This study identifies, by calculation, the strain along [100] under uniaxial stress required for the band gap of Al2GaInN4 (Pm) to equal 2.874 eV within 0.020 eV. All runs use GLLB-SC as implemented in GPAW. The geometries used here were obtained from earlier relaxations with PBEsol. No settings other than -0.75, 0, +0.75 and +1.5 % were included in the calculations.

A first run is performed at −0.75 % and gives 3.047 eV.

With the extreme setting yielding an excessive value in the first run, the remaining candidates all lie on a single side. The subsequent calculation at 0 % returns 2.979 eV.

A linear estimate based on the last two runs places the target near +1.16 %. The closest setting available is +1.5 %, which yields 2.827 eV.

The last two runs, joined by a straight line, indicate a setting of about +1.04 %. The nearest available choice is +0.75 %, returning 2.905 eV.

The search terminates without success. The settings +0.75 % and +1.5 %, which are neighbours in the available range, bracket 2.874 eV without either meeting the tolerance. Of these, +0.75 % comes closest, with 2.905 eV, and linear interpolation suggests approximately +1.05 %.